Goal: a band gap of 1.21 eV for GaInP2 (P3m1), within 0.03 eV, by varying the biaxial strain in the (0001) plane. All runs use HSE06@PBE in GPAW. Crystal structures come from a prior relaxation with PBE. Each run must use one of the following settings: 0, +1.5, +3 and +4.5 %.

The first run, at 0 %, gives 1.38 eV.

The first run used an end of the available range and gave a value above the target. Only settings on one side remain, so +3 % is run next. It gives 1.01 eV.

A straight line through the last two runs reaches the target at about +1.4 %. The nearest available setting, +1.5 %, gives 1.20 eV.

This is within the tolerance, so the search ends.